Li5PS4Cl2 (Amm2): the biaxial strain in the (001) plane that gives a volume per atom of 18.914 Å³ within 0.020 Å³ is sought. Each run uses r2SCAN in GPAW. Runs are possible only at -1, -0.5, 0, +0.5 and +1 %.

The starting run, at 0 %, yields 18.677 Å³. As stretching a crystal usually gives it more volume, a value that is too low calls for a step toward +1 %. That run gives 18.917 Å³. This result is close enough to 18.914 Å³, and the search ends.